**A search among crystals that contain silicon for a chosen Debye temperature**

To find a crystal among 13 crystals that contain silicon with a Debye temperature of 445 K, within 9 K, the candidates were calculated one by one with PET-OMat-S, using UPET 0.3.1.

Each candidate's mean atomic mass was available in advance and is shown in the table below.

\begin{tabular}{lrr}
\hline
candidate & structure & mean atomic mass (u) \\
\hline
Sc2TaNbRu4Si4 & Pm & 73 \\
CoAg2SiTe4 & I-4 & 102 \\
CoNiW2Si8 & P2/m & 59 \\
NbPdSi2 & Pmma & 64 \\
BeAl2SiAs4 & I-42m & 49 \\
CoNiPtSi3 & R3m & 66 \\
Pd3Pt3Si2Ge & P-62m & 115 \\
CoPd3Pt2Si3 & Pm & 95 \\
PdIrSi2 & Pmc2\_1 & 89 \\
Mg8SiGe3 & Pm-3m & 37 \\
Si3Ge5Pb2 & Cm & 86 \\
Si5GeSn2 & Amm2 & 56 \\
HfNbW2Si4 & Pmm2 & 94 \\
\hline
\end{tabular}

In selecting candidates, I relied on the trend found earlier for crystals that contain silicon: those with a higher mean atomic mass mostly showed a lower Debye temperature.

For the first candidate, CoAg2SiTe4, the calculation gave a Debye temperature of 164 K.

Since the result was too low, the next candidate was chosen with a lower mean atomic mass. This was Mg8SiGe3 (37 u), which gave 447 K.

It was thus the crystal the search had aimed at, and no further candidates were examined.